Sought here is a crystal among 16 crystals of space group Cm that contain sulfur with a band gap of 1.676 eV, within 0.100 eV. Values come from PBEsol in GPAW, one candidate at a time.

Known values of mean atomic mass for the candidates are as follows.

| candidate | mean atomic mass (u) |
|---|---|
| Zr2Hf2SeS7 | 70.23 |
| Mg3Hg3Se4S2 | 87.89 |
| CdPbS2 | 95.93 |
| CsK3Se2S4 | 53.64 |
| Ni2TeS | 69.26 |
| Mg5TeSe2S2 | 47.12 |
| Tl3AsSe2S | 125.44 |
| Al2GaInS6 | 43.09 |
| Mg3ZnS4 | 33.32 |
| Mg5HgTe2Se3S | 70.52 |
| Sn5Pb5Te4S6 | 116.62 |
| Sb2As2Te3S3 | 87.23 |
| Ta2BiPS4O4 | 66.17 |
| Ge5Te4S | 90.56 |
| Zn4Se3S | 66.31 |
| KPH2SO3 | 19.02 |

Among crystals of space group Cm that contain sulfur, earlier results show that a higher mean atomic mass mostly goes with a smaller band gap, and the choice follows this.

Starting with Mg3ZnS4 gives 2.769 eV. Since the result exceeds the target, CsK3Se2S4 follows, with a higher mean atomic mass of 53.64 u, and yields 1.063 eV. Drawing a straight line through the last two points suggests a mean atomic mass of roughly 46.34 u, so Mg5TeSe2S2 (47.12 u) is next. It gives 1.706 eV. The search ends here, after three runs: this crystal meets the target, 1.676 eV.